At which pressure the lattice parameter c of GaInAs2 (P-4m2) comes to 5.781 Å, within 0.008 Å, is settled here by calculations with PET-MAD-S 1.6 in UPET. Within this work, runs are possible at 0, 1.5, 3, 4.5 and 6 GPa and at no other settings.

With 0 GPa as the first setting, the result is 5.932 Å.

It is known that pressure usually shortens the lattice parameters. With the present value too high, the next run therefore uses 1.5 GPa, which yields 5.887 Å.

The last two runs, joined by a straight line, place the target at about 5.0 GPa. At 4.5 GPa, the nearest setting to that, the result is 5.811 Å.

A straight line through the last two runs reaches the target at about 5.7 GPa. The nearest available setting is 6 GPa, and it gives 5.778 Å.

This is within the tolerance, so the search ends here.